Searching lithium vacancies for a chosen defect formation energy

Using LDA in VASP, we search 10 lithium vacancies for one with a defect formation energy of 1.3 eV, allowing a deviation of 0.2 eV. Candidates are calculated one at a time. The table below collects the outward shift of the neighbours of the candidates, taken from earlier calculations.

| candidate | crystal structure | defect | mean outward shift of neighbours (Å) |
|---|---|---|---|
| Li4Mg3Cd | R-3m | Li vacancy (next to 1 Cd, 6 Li and 7 Mg), cell of 31 atoms | −0.03 |
| Li6BrCl5 | P2/m | Li vacancy (site 4 of 4), cell of 23 atoms | 0.05 |
| Li2TaSbO6 | R3 | Li vacancy (site 1 of 2), cell of 39 atoms | 0.11 |
| Li6FeNiN4 | I222 | Li vacancy (next to 4 N), cell of 23 atoms | 0.08 |
| Li5ScTeN2 | P4/mmm | Li vacancy (10-fold site), cell of 35 atoms | 0.10 |
| Li3FeF6 | P-31m | Li vacancy (site 1 of 2), cell of 29 atoms | 0.14 |
| LiMg2Ga | Heusler | Li vacancy, cell of 31 atoms | −0.10 |
| Li2Y | cubic Laves | Li vacancy, cell of 23 atoms | −0.09 |
| Li6SbAs | R-3m | Li vacancy (next to 1 As, 4 Li and 3 Sb), cell of 31 atoms | −0.34 |
| Li2GaRh | F-43m | Li vacancy (next to 4 Ga and 4 Li), cell of 31 atoms | −0.14 |

Earlier results for lithium vacancies show that those with a larger outward shift of the neighbours mostly have a higher defect formation energy. We use this to guide the choice of the next candidate. We begin with the Li vacancy in Li6BrCl5. Its defect formation energy comes out as 4.6 eV. The value lies above the target. We therefore choose a crystal with a smaller outward shift of the neighbours, namely the Li vacancy in Li2GaRh (−0.14 Å), which gives 1.2 eV. Since this is close enough to 1.3 eV, we have found the crystal and stop here after two runs.